# Finding the share of Te replaced by S that gives In2TeSe (single layer) a chosen band gap

Our question: at what share of Te replaced by S does the band gap of In2TeSe (single layer) reach 1.369 eV, within 0.020 eV? We answer it with PBE calculations in GPAW. Our choice is limited to 0, 33.3, 66.7 and 100 %. Any other setting is outside what we can compute.

The first run is at 0 %. It gives 1.138 eV. The first run sat at the edge of the available settings. Its result was too low, so every remaining candidate lies on one side. We try 33.3 % and get 1.366 eV. This is within the tolerance, and the search ends. In total we made two runs.